# Search over biaxial strain in its plane for a chosen band gap of WMoSe4 (single layer)

Goal: find the biaxial strain in its plane that brings the band gap of WMoSe4 (single layer) to 1.662 eV, give or take 0.030 eV. Method: GFN1-xTB, code: tblite 0.8.0. Runs are possible only at 0, +1, +2 and +4 %.

A first calculation at +1 % yields 1.517 eV. That is too low, and a single run does not tell us which way to go, so we make a second run at 0 %. It gives 1.642 eV. This is close enough to the target of 1.662 eV, and the search stops after two runs.